Search among crystals of two elements for a target maximum zone-centre phonon frequency without LO shift

Which of 16 crystals of two elements has a maximum zone-centre phonon frequency without LO shift of 865.3 cm⁻¹, within 20.0 cm⁻¹? The maximum zone-centre phonon frequency without LO shift is calculated with optB88-vdW in VASP, one candidate at a time.

The table gives the mean nearest-neighbour distance of every candidate from earlier calculations.

\begin{tabular}{lr}
\hline
candidate & mean nearest-neighbour distance (Å) \\
\hline
FeCu3 (Cu3Au type) & 2.5745 \\
AgI (P4/nmm) & 2.9183 \\
LiI (wurtzite) & 2.7634 \\
MgO2 (Pa-3) & 1.7075 \\
InC (rock salt) & 2.4173 \\
PbO (P4/nmm) & 2.3489 \\
RuTe2 (Pa-3) & 2.6851 \\
RuSe2 (Pa-3) & 2.5042 \\
ZnRh (CsCl type) & 2.6152 \\
Mg2Si (antifluorite) & 2.7455 \\
NbC (rock salt) & 2.2565 \\
MoPb2 (P6\_222) & 2.9905 \\
SiS2 (Ibam) & 2.1511 \\
CoSi2 (fluorite) & 2.3258 \\
NbGe2 (I4/mmm) & 2.7860 \\
HfN (rock salt) & 2.2662 \\
\hline
\end{tabular}

The choice is guided by earlier results for crystals of two elements: a larger mean nearest-neighbour distance usually comes with a lower maximum zone-centre phonon frequency without LO shift.

SiS2 is calculated first and gives 595.4 cm⁻¹.

The result lies below the target, so MgO2 is tried next, as its mean nearest-neighbour distance is smaller (1.7075 Å). It gives 851.8 cm⁻¹.

Result for MgO2: 851.8 cm⁻¹. This meets the target of 865.3 cm⁻¹.